For In4SbAsP2 (R3m), the biaxial strain in the (0001) plane yielding a volume per atom of 30.3 Å³ to within 0.1 Å³ is sought. PBE calculations with VASP 6.6.1 are used for this purpose. The search was confined to the discrete settings -0.8, 0, +0.8 and +1.6 %.

The first run, at −0.8 %, gives 29.3 Å³. Because stretching a crystal usually gives it more volume and the current value was too low, +0.8 % was chosen for the next run, giving 30.0 Å³. A straight line through the last two runs reaches the target at about +1.49 %. The nearest available setting, +1.6 %, gives 30.3 Å³. The tolerance is therefore satisfied, and the search was completed after three runs.